Using MACE-MPA-0 in MACE 0.3.16, we looked for the biaxial strain in the (0001) plane at which the mean nearest-neighbour distance of Li2NbBiO6 (R3) equals 2.095 Å to within 0.002 Å. The calculations can only be carried out at 0, +1.5, +3 and +4.5 %, so the answer has to come from among these settings.

The search begins at 0 %, where the value is 2.050 Å.

Our current value is too low. Physics points the way here: stretching a crystal usually moves its atoms apart. Following that, we moved to +1.5 % and obtained 2.066 Å.

From a straight line through the previous two points, the target should lie at roughly +4.2 %. Running at the nearest setting, +4.5 %, gives 2.094 Å.

With that, the result sits within the tolerance of the target, and the search closes after three runs.

Here is the full list of runs from this page, kept in the order we ran them.

| strain (%) | mean nearest-neighbour distance (Å) |
|---|---|
| 0 | 2.050 |
| 1.5 | 2.066 |
| 4.5 | 2.094 |